In this exercise we look for the biaxial strain in the (11-20) plane at which Zn2CdS3 (P3m1) has a maximum zone-centre phonon frequency without LO shift of 333.7 cm⁻¹, within 0.8 cm⁻¹. The calculations are done with PBEsol in VASP 6.6.1. The setting cannot be varied freely here, because results can be obtained at 0, +0.8, +1.6 and +2.4 % and at no other values.

At 0 %, the starting point, the result is 338.6 cm⁻¹. With the first setting taken from one end of the range, the value it gives is too high, and so the search can only continue in one direction. Moving on to +1.6 %, we obtain 328.2 cm⁻¹. The straight line through the two latest runs meets the target at about +0.75 %. Taking the nearest available setting, +0.8 %, we find 333.2 cm⁻¹. This is within the tolerance of the target, so the search ends here.